Target: a density of 5.45 g/cm³ for CdSe (wurtzite), within 0.01 g/cm³. Setting varied: biaxial strain in the (10-10) plane. Method: r2SCAN in the unnamed code. The data set covers -2, -1, 0, +1 and +2 % and no other settings.

First run: at 0 %, 5.50 g/cm³. So far the result is too high. We know that stretching a crystal usually lowers its density. This points to +1 %, which gives 5.46 g/cm³. This is within the tolerance. The search ends here.